At which biaxial strain in the (0001) plane does the band gap of B (R-3m) reach 1.488 eV, within 0.030 eV? vdW-DF2 calculations in SIESTA 5.4.2 answer this. The calculations use structures relaxed previously with PBEsol. You can run the calculation at -3, -2, -1 and 0 %, but at no other setting.

We start at 0 % and obtain 1.670 eV. The first run used an end setting of the range and its result was too high, so only settings on one side remain. The next is −1 %, which gives 1.501 eV. The result is close enough to 1.488 eV, and the search ends here.